A computational search of crystals of space group P4/mmm that contain iridium for a specified maximum atomic spin moment

Using PBEsol in GPAW 26.7.0, we calculate the maximum atomic spin moment of 8 crystals of space group P4/mmm that contain iridium in sequence until one reaches 3.139 μB within 0.080 μB. Previous calculations provide the following values of volume per atom for the candidates:

| candidate | volume per atom (Å³) |
|---|---|
| MnFeIr6 | 13.40 |
| AlFe2Ir | 12.41 |
| Mn2AuIr | 14.31 |
| Ir2Pb2O5 | 13.65 |
| Al3Co2Ir | 12.08 |
| Fe2PtIr | 13.11 |
| MnGa2Ir | 13.47 |
| Co2AgIr | 13.04 |

Prior data on crystals of space group P4/mmm that contain iridium link a larger volume per atom with a larger maximum atomic spin moment in most cases. This relation directs the search.

Starting with MnGa2Ir, we obtain a maximum atomic spin moment of 2.285 μB. Since the value lies below the target, we choose Mn2AuIr, a crystal with a larger volume per atom (14.31 Å³). It returns 3.108 μB. The search concludes with this crystal, which matches the target.